At what biaxial strain in the (0001) plane does the isotopically pure lattice thermal conductivity at 300 K of MgCO3 (R-3c) reach 17.78 W/(m K), within 0.10 W/(m K)? Calculations with PET-MAD-S 1.6+D3(BJ) in UPET 0.3.1 answer the question. The calculations could be run only at -1, -0.5, 0, +0.5 and +1 %.

A first run at 0 % returns 18.50 W/(m K). That is too high. A single run does not show which way to go, so a second run follows at +1 %. It gives 17.06 W/(m K). By a linear estimate, the target lies near +0.50 %. The next run uses the closest setting, +0.5 %. It returns 17.74 W/(m K). That is within the tolerance, so the search ends here.